The band gap is to be calculated, candidate by candidate, for 13 crystals that contain germanium until one matches 2.65 eV within 0.08 eV. All runs use LDA (VWN) in FLEUR MaX-R8.1. Prior relaxation of the structures used PBE.

The following table gives the known mean atomic mass of every candidate.

```
candidate    structure  mean atomic mass (u)
NiGe              Pnma                  65.7
GeTe         rock salt                 100.1
TiGeO4            Cmmm                  30.7
TiTaSiGe          Pmmm                  82.4
Sc5Ge3        P6_3/mcm                  55.3
W2MoSi4Ge2          Cm                  80.1
Zr3GeO8           Cmmm                  39.5
Nb2MoSi4Ge2         Cm                  59.9
Cd2GeSnO6           R3                  51.2
ZrGeO4            Cmmm                  38.0
SiGeO4            Cmmm                  27.5
Ge7Sn             P3m1                  78.4
HfGeO4            Cmmm                  52.5
```

The choice of the next candidate follows a trend seen in earlier results for crystals that contain germanium: a higher mean atomic mass mostly accompanies a smaller band gap.

The search begins with ZrGeO4. Its calculated band gap is 1.16 eV. The result falls short of the target. We turn to SiGeO4, whose mean atomic mass is lower at 27.5 u, and obtain 2.63 eV. After two runs, this crystal is identified as the one sought.